**Strain along [110] under uniaxial stress and the volume per atom of HfTiN2 (P4/mmm)**

We seek the strain along [110] under uniaxial stress at which HfTiN2 (P4/mmm) has a volume per atom of 10.52 Å³, within 0.01 Å³. The answer comes from r2SCAN calculations in VASP. The available settings are -1.6, -0.8, 0, +0.8 and +1.6 %. No others can be used.

The first run, at 0 %, gives 10.64 Å³.

The current result is too high. Because stretching a crystal usually gives it more volume, the search turned to −1.6 %, which gave 10.52 Å³. This is within the tolerance, and the search ends.